The task is to find, among 8 crystals that contain germanium, a crystal whose minimum direct gap is 1.2 eV to within 0.1 eV. Candidates are computed one by one with PBE in CP2K. Before these calculations, the structures were relaxed using rev-vdW-DF2, which is not the method used for the values here.

For each candidate the mean atomic mass is known in advance, as shown in the following table.

```
candidate  structure  mean atomic mass (u)
WSiGeO6           P2                  42.3
GeF2        fluorite                  36.9
ZnGeO2          P4mm                  42.5
GePb3O4           Cm                  94.8
GeSe        wurtzite                  75.8
GeSn5O6         P4mm                  63.5
Ge2Sb2Te5      P-3m1                 114.1
SrGeS2        Pmc2_1                  56.1
```

The choice is guided by what earlier results show for crystals that contain germanium, namely that a higher mean atomic mass mostly comes with a smaller minimum direct gap.

1. The search begins with GeSn5O6, which gives 1.4 eV.
2. Too high. The next candidate, GeSe, has a higher mean atomic mass (75.8 u) and gives 1.2 eV.

That matches 1.2 eV within the tolerance, so this crystal is the one sought, found after two runs.